This exercise finds the pressure giving GaAs (zinc blende) a volume per atom of 21.475 Å³, within 0.100 Å³. All runs are PBEsol calculations in CP2K 2026.2. The choice of settings is limited to 0, 2, 4, 6 and 8 GPa.

We start at 8 GPa and obtain 20.980 Å³. It is known that pressure lowers the volume per atom. The value so far is too low, so the next run uses 4 GPa, with a result of 21.897 Å³. The last two runs define a line that meets the target near 5.8 GPa. Running at 6 GPa, the nearest setting, gives 21.413 Å³. The deviation from the target of 21.475 Å³ is within the tolerance, so no further runs are needed.